This search determines the strain along [100] under uniaxial stress that brings the transverse strain of HfTiNb2O8 (Pm) to 0.55 %, within 0.10 %. Calculations use SevenNet-0 and are performed in SevenNet. Runs are available only at the following settings: -2.4, -1.2, +1.2 and +2.4 %.

Starting at +2.4 %, the result is -1.03 %. The current result is too low. It is known that a crystal that is stretched in one direction usually shrinks across it. Accordingly, -1.2 % is chosen next. Result: 0.50 %. The result agrees with the target of 0.55 % within the tolerance. The search is complete after two runs.